The task is to find the strain along [001] under uniaxial stress at which Co7Rh (C2/m) has a density of 9.809 g/cm³, within 0.008 g/cm³. The calculations are carried out with PBEsol in VASP. Calculations are possible at -2, -1, 0, +1 and +2 %, but not at any setting in between.

We start at -2 %, which gives 9.891 g/cm³. Our value is too high. It is known that stretching a crystal usually lowers its density, so the search continues with -1 %. This gives 9.853 g/cm³. A straight line through the last two runs reaches the target at about +0.2 %. The nearest available setting is 0 %, which gives 9.813 g/cm³. The target of 9.809 g/cm³ is met within the tolerance, and the search ends here.